# Tuning the volume per atom of LiBeP (P4/nmm) through the biaxial strain in the (001) plane

To find the biaxial strain in the (001) plane that brings the volume per atom of LiBeP (P4/nmm) to 13.186 Å³ within 0.020 Å³, a series of PBE calculations was run in Quantum ESPRESSO 7.5. Calculations are, however, available only at 0, +0.5, +1 and +1.5 %, so the answer must be drawn from these settings alone.

At 0 %, the calculation yields 12.980 Å³. Because stretching a crystal usually gives it more volume, a value that is too low indicates which side of the range to explore. The next run, at +1 %, yields 13.184 Å³. With the target met to within the tolerance, nothing further is required.